# Search over share of W replaced by Mn for a target net spin moment per atom of CoWP (Pnma)

Wanted is the share of W replaced by Mn at which the net spin moment per atom of CoWP (Pnma) comes to 0.74 μB, give or take 0.06 μB. The answer comes from calculations with PBE in Quantum ESPRESSO 7.5. The available settings are limited to 25, 50, 75 and 100 %.

The search starts at 25 %. The result is 0.32 μB. The first run used an end setting. Its result is too low. So the remaining candidates all lie on one side. The run at 50 % comes next. It yields 0.57 μB. A straight line through the last two runs reaches the target near 67 %. The nearest available setting is 75 %, which gives 0.85 μB. The settings 50 % and 75 % are neighbours. The target 0.74 μB lies between their results. Neither result is within the tolerance. The closest is 75 %, with 0.85 μB. A straight line between the two results reaches 0.74 μB at about 65 %.